**TiGeO4 (F-43m): pressure required for a given minimum direct gap**

We look for the pressure at which TiGeO4 (F-43m) has a minimum direct gap of 4.582 eV, within 0.020 eV. The runs use PBEsol in VASP 6.6.1. The set of settings for which results can be obtained is limited to 0, 1.5, 3, 4.5 and 6 GPa.

First run: 6 GPa, result 4.882 eV.

The first run, made at the end of the available range, gave too high a value. This leaves the settings on one side only. Of these, 4.5 GPa is next, and it yields 4.782 eV.

A straight line through the last two runs reaches the target at about 1.5 GPa. The nearest available setting is 1.5 GPa, which gives 4.568 eV.

With 4.568 eV at 1.5 GPa, the condition is fulfilled after three runs.